Which of these 12 crystals of four elements has a minimum direct gap of 2.4 eV, within 0.2 eV? The minimum direct gap is calculated with DD-r2SCANH in VASP, one candidate at a time. The structures used here come from an earlier relaxation with r2SCAN. The table below gives the known mean atomic mass for each candidate.

```json
[
  {"candidate": "RbAlC2O6", "structure": "R-3", "mean atomic mass (u)": 23.2},
  {"candidate": "AlAgSeS", "structure": "I2_12_12_1", "mean atomic mass (u)": 61.5},
  {"candidate": "Sc2In2BN5", "structure": "R3m", "mean atomic mass (u)": 40.0},
  {"candidate": "La4TeSO4", "structure": "Cmmm", "mean atomic mass (u)": 77.9},
  {"candidate": "HfSi3Ge2N8", "structure": "Cc", "mean atomic mass (u)": 37.1},
  {"candidate": "Mg2HgC3N6", "structure": "C2/m", "mean atomic mass (u)": 30.8},
  {"candidate": "AlAuSeS", "structure": "I2_12_12_1", "mean atomic mass (u)": 83.7},
  {"candidate": "ZrSi2GeO8", "structure": "Pm", "mean atomic mass (u)": 29.0},
  {"candidate": "AlGaInSb3", "structure": "Imm2", "mean atomic mass (u)": 96.1},
  {"candidate": "InCu2BTe4", "structure": "I-4", "mean atomic mass (u)": 95.4},
  {"candidate": "ZrSi3Ge2N8", "structure": "Cc", "mean atomic mass (u)": 30.9},
  {"candidate": "AlCuSeS", "structure": "I2_12_12_1", "mean atomic mass (u)": 50.4}
]
```

As a guide, earlier results show that crystals of four elements with a higher mean atomic mass mostly have a smaller minimum direct gap.

First up is ZrSi2GeO8, with a result of 4.1 eV.

Since the result is above the target, a crystal with a higher mean atomic mass comes next. AlCuSeS, at 50.4 u, gives 2.9 eV.

A linear estimate from the last two results points to a mean atomic mass of about 59.3 u. AlAgSeS, at 61.5 u, is the nearest of those left, and its result is 3.3 eV.

Against the rule of thumb, AlAgSeS ends up further from the target. Clearly the mean atomic mass is not the only thing that matters here, so the search continues. Since the result is above the target, a crystal with a higher mean atomic mass comes next. La4TeSO4, at 77.9 u, gives 4.0 eV.

With La4TeSO4, the result went the wrong way. The mean atomic mass alone does not decide the outcome, and the search carries on. Since the result is above the target, a crystal with a higher mean atomic mass comes next. AlGaInSb3, at 96.1 u, gives 0.9 eV.

The last two results, joined by a straight line, suggest a mean atomic mass of about 87.3 u. Next is therefore AlAuSeS, at 83.7 u, the nearest remaining candidate, giving 2.4 eV.

This is the crystal that was being looked for, so the search ends here.